Calculations with PET-MAD-S 1.6+D3(BJ) in UPET 0.3.1 were used to find the biaxial strain in the (0001) plane that brings the density of GaIn3Se3S (P3m1) to 5.049 g/cm³ within 0.010 g/cm³. Within this data set, the setting takes the values -2, -1, 0, +1 and +2 % only.

The first run, at -2 %, gives 5.337 g/cm³. Because stretching a crystal usually lowers its density and the present value is too high, setting -1 % was taken next. It gave 5.259 g/cm³. A linear estimate based on the last two runs gives about +1.7 %. Of the available settings, +2 % is closest. It yields 5.043 g/cm³. This value lies within the tolerance of the target, and the search stops here.